The question is at which biaxial strain in the (001) plane the minimum direct gap of ZrHfO4 (Pmmn) reaches 6.940 eV, within 0.020 eV. Calculations with PBE0@PBE in GPAW answer it. The crystal structures had been relaxed beforehand with r2SCAN. Runs could be performed at -1.5, -0.75, 0, +0.75 and +1.5 % and at no other settings.

The initial run at 0 % yields 7.000 eV.
Since the value is too high and one run leaves the direction open, the next run is at +0.75 %, giving 6.938 eV.
The search thus ends after two runs, the target of 6.940 eV being met within the tolerance.